Calculations with r2SCAN in the unnamed plane-wave code are used to find, among 13 chlorine-doped crystals, one whose change in volume per atom equals 5.959 % within 0.200 %. One candidate is calculated at a time.

The distance to the site's neighbours of each candidate is known from earlier calculations and is listed below.

```
candidate  crystal structure                      defect  mean distance to neighbours (Å)
Zr2CN                 P4/mmm  Cl-doped, cell of 32 atoms                            2.542
Cu4O3               I4_1/amd  Cl-doped, cell of 28 atoms                            2.158
Nb2CN                  P-6m2  Cl-doped, cell of 48 atoms                            2.379
ThN                rock salt  Cl-doped, cell of 32 atoms                            2.745
Cd3SeS2                 P3m1  Cl-doped, cell of 24 atoms                            2.784
Ba2ZrTiO6              Fm-3m  Cl-doped, cell of 40 atoms                            2.361
Ni3Se4                  C2/m  Cl-doped, cell of 28 atoms                            2.511
ZnGa2S4                  I-4  Cl-doped, cell of 35 atoms                            2.544
GeSnSeS3                C2/m  Cl-doped, cell of 24 atoms                            2.791
Sr2NbAlO6              Fm-3m  Cl-doped, cell of 40 atoms                            2.263
Al4SeC2S                 I-4  Cl-doped, cell of 64 atoms                            2.571
CsOs2O6                Fd-3m  Cl-doped, cell of 36 atoms                            2.438
Sn3PbTe4                Cmmm  Cl-doped, cell of 32 atoms                            3.229
```

Among chlorine-doped crystals, a larger distance to the site's neighbours has mostly gone with a smaller change in volume per atom in earlier results, and the search uses this as a guide.

For Cl-doped CsOs2O6, the first crystal calculated, the change in volume per atom is 2.446 %. Since the result is below target, Cl-doped Cu4O3 is chosen for its smaller distance to the site's neighbours of 2.158 Å. It gives 5.889 %. The result is close enough to 5.959 %, so this is the crystal that was looked for. The search took two runs.